This section concerns the biaxial strain in the (110) plane needed for the volume per atom of SrTiO3 (P4/mbm) to reach 11.59 Å³, within a tolerance of 0.03 Å³. I ran PBEsol calculations in VASP at successive settings. Calculations can be carried out only at the following settings: -1.6, -0.8, 0, +0.8 and +1.6 %.

The initial calculation at 0 % resulted in 11.83 Å³. The value obtained so far was too high. Since stretching a crystal usually gives it more volume, I chose -0.8 % as the next setting, which gave 11.69 Å³. The last two runs, joined by a straight line, point to about -1.37 %. At -1.6 %, the closest available setting, I obtained 11.57 Å³. With 11.57 Å³ at -1.6 %, the target of 11.59 Å³ is met after three runs in total.